Calculations with PBEsol in Quantum ESPRESSO, made for one candidate at a time, are to find which of 11 films that contain oxygen has a work function of 3.613 eV, within 0.080 eV. For each candidate the mean nearest-neighbour distance is already known from earlier work of this kind and appears in the table that follows.

\begin{tabular}{lrrr}
\hline
candidate & crystal structure & film & mean nearest-neighbour distance (Å) \\
\hline
Ti2SO(010) & Imm2 & 9.2 Å & 2.12 \\
MoO2(001) & Fd-3m & 6.1 Å & 1.95 \\
InCuO2(10-10) & R-3m & 5.7 Å & 1.86 \\
ZnCoSO(11-20) & P3m1 & 5.2 Å & 1.97 \\
TiVO4(100) & Pmn2\_1 & 5.6 Å & 1.77 \\
SrFe2O3(100) & Cmmm & 7.7 Å & 1.99 \\
Si2As2O(010) & Cmc2\_1 & 9.5 Å & 1.94 \\
Ti2CO(11-20) & R-3m & 6.0 Å & 2.02 \\
Mg3Zn2O5(100) & C2/m & 17.3 Å & 2.04 \\
Mg5Zn3Hg2O10(001) & – & 11 Å, Hg at the surface & 2.09 \\
RuWO4(100) & Cmmm & 10.2 Å & 1.92 \\
\hline
\end{tabular}

The choice of candidates rests on earlier results for films that contain oxygen: in these, a larger mean nearest-neighbour distance usually comes with a smaller work function. The search starts with ZnCoSO(11-20), which gives 4.916 eV. The result is too high. The next candidate therefore has a larger mean nearest-neighbour distance: Ti2SO(010), at 2.12 Å, which gives 3.662 eV. The value matches 3.613 eV within the tolerance, so this is the crystal sought.